## Worked solution: matching the strain normal to the plane of MgZn2Cd2Te5 (Imm2) by choice of biaxial strain in the (001) plane

I search for the biaxial strain in the (001) plane at which the strain normal to the plane of MgZn2Cd2Te5 (Imm2) comes to 2.46 %, accepting a deviation of 0.30 %. Each run is a PBEsol calculation in VASP. I can only carry out calculations at -2, -1, +1 and +2 % and at no other setting.

At +2 % I obtain −2.56 %.

+1 % is the next setting I try, because the value is too low and a crystal that is stretched in a plane usually gets thinner across it. It yields −1.27 %.

A straight line through the last two runs reaches the target at about −1.9 %. The nearest available setting is −2 %, which gives 2.45 %.

This satisfies the tolerance, so no further run is needed.